We want to find, among 12 crystals that contain boron, one whose volume per atom is 5.9 Å³ to within 0.5 Å³. Each candidate is calculated in turn with r2SCAN+D4 in the unnamed plane-wave code.

The following table lists the mean atomic mass of all candidates, which is already available.

| candidate | mean atomic mass (u) |
|---|---|
| InAg2BS4 (I-4) | 58.70 |
| AlB2P3 (P-6m2) | 23.59 |
| Al3BN4 (P-43m) | 18.47 |
| GaBAsN (P-6m2) | 42.37 |
| AlB2As3 (P-6m2) | 45.56 |
| SiBPN4 (R3) | 17.99 |
| B2PN (Amm2) | 16.65 |
| AlB2Sb3 (P-6m2) | 68.98 |
| B3PN2 (Cmc2_1) | 15.24 |
| BN (wurtzite) | 12.41 |
| Al2BN3 (Cmc2_1) | 17.80 |
| InBAs2 (R3m) | 68.87 |

For crystals that contain boron, earlier results suggest that the mean atomic mass and the volume per atom mostly rise together, so those with a higher mean atomic mass tend to have a larger volume per atom. This guides the choice.

Starting with AlB2P3, the volume per atom is 16.2 Å³.

Because the result is too high, we choose BN next, whose mean atomic mass of 12.41 u is lower. Its value is 5.9 Å³.

Since the result agrees with the target value, 5.9 Å³, within the tolerance, this is the crystal we wanted.